Among 11 films with (100) faces, the one sought has an ionisation energy of 5.076 eV, allowing 0.200 eV. Its ionisation energy is obtained candidate by candidate with HSE06 in VASP. The geometries used here come from an earlier relaxation with PBE.

Below, the band gap of each candidate is given as found in earlier calculations.

```
candidate,crystal structure,film,band gap (eV)
Zn2CdS3(100),I-4m2,7.9 Å,3.0
GaAlAs2(100),Pmn2_1,8.1 Å,2.2
SrZrO3(100),Pnma,11.8 Å,5.1
ZrTiO4(100),I-4m2,3.9 Å,5.3
Ga3SbAs2(100),I-4m2,8.4 Å,1.3
GeSnO4(100),P-42_1m,4.7 Å,4.1
ZrHfO4(100),I-4m2,8.0 Å,5.5
Si2PbC3(100),Imm2,9.8 Å,1.0
SnPb4Te4Se(100),Imm2,9.1 Å,1.2
TaAs(100),I4_1md,3.5 Å,0.5
SnO2(100),rutile,9.7 Å,2.9
```

Earlier results for films with (100) faces show that those with a larger band gap mostly have a higher ionisation energy. This guides the choice among the candidates.

Starting with Zn2CdS3(100) gives 6.630 eV. With the result too high, Ga3SbAs2(100) is chosen for its smaller band gap of 1.3 eV. It returns 5.093 eV. Here the crystal that was looked for is found, and no further candidates are needed.